# A screen of crystals of three elements for a chosen heat capacity at 300 K

This search looks among 15 crystals of three elements for one whose heat capacity at 300 K equals 25.25 J/(K·mol of atoms), within 0.30 J/(K·mol of atoms). Candidates are calculated one after the other with PBEsol in Quantum ESPRESSO. For all candidates, the mean atomic mass is available before the search begins. The values are as follows.

| candidate | mean atomic mass (u) |
|---|---|
| Sc2AlN3 (P-3m1) | 26.49 |
| YCu2Pb (Heusler) | 105.80 |
| K8SeS3 (Pm-3m) | 40.66 |
| SrCd2As2 (P-3m1) | 92.46 |
| InAgO2 (R-3m) | 63.67 |
| Be3CdTe4 (P-43m) | 81.23 |
| ScB3N4 (P-43m) | 16.68 |
| Al4As3P (P-43m) | 45.46 |
| MgCdSe2 (R3m) | 73.66 |
| HfSO (P2_13) | 75.52 |
| SrMoO4 (I4_1/a) | 41.26 |
| Al4Rh3Ir (Im-3m) | 76.11 |
| RbYTe2 (R-3m) | 107.39 |
| HgAl2Se4 (I-4) | 81.49 |
| ScAlRh2 (P4/mmm) | 69.44 |

For crystals of three elements, earlier results indicate that the heat capacity at 300 K is mostly higher where the mean atomic mass is higher. The search uses this to decide which candidate to try.

The first calculation is for Sc2AlN3. Its heat capacity at 300 K comes out as 18.47 J/(K·mol of atoms). Since the value is too low, a candidate with a higher mean atomic mass is chosen next. This is Be3CdTe4, whose mean atomic mass is 81.23 u, and its result is 22.05 J/(K·mol of atoms). Because the value is too low, the search turns to RbYTe2, which has a higher mean atomic mass (107.39 u). The calculation gives 24.95 J/(K·mol of atoms). That meets the target of 25.25 J/(K·mol of atoms) within the tolerance, and the search stops after three runs.